The task is to pick from 12 crystals that contain zirconium the one whose volume per atom is 13.031 Å³, to within 0.200 Å³. Each candidate in turn is calculated with rigid-ion Morse, using LAMMPS.

The table gives the known mean atomic mass of each candidate.

```
candidate     structure  mean atomic mass (u)
BaZrFe2O6        P4/mmm                 43.62
ZrGeO4            P-4m2                 37.98
Ba2SrZr3O9        P-3m1                 52.00
ZrGe3O8            Immm                 36.43
Mg2ZrGeO6            R3                 30.85
SrZrAl2O6         I-42m                 32.88
ZrSiGeSnO8          I-4                 36.55
ZrSi3O8            Cmmm                 25.29
Sr2ZrTiO6        P4/mcc                 41.03
Ba2SrZr2SnO9       Cmmm                 53.83
Ba2SrZrTi2O9      P-3m1                 46.22
BaSrZrTiO6       P4/nmm                 46.00
```

In crystals that contain zirconium, a higher mean atomic mass tends to come with a larger volume per atom. Earlier results show this, and it steers the next pick.

The first calculation, for ZrSi3O8, gives a volume per atom of 9.419 Å³. The result falls short of the target, so a higher mean atomic mass is needed. Sr2ZrTiO6 has 41.03 u and gives 13.149 Å³. This crystal fits. No further candidate is needed.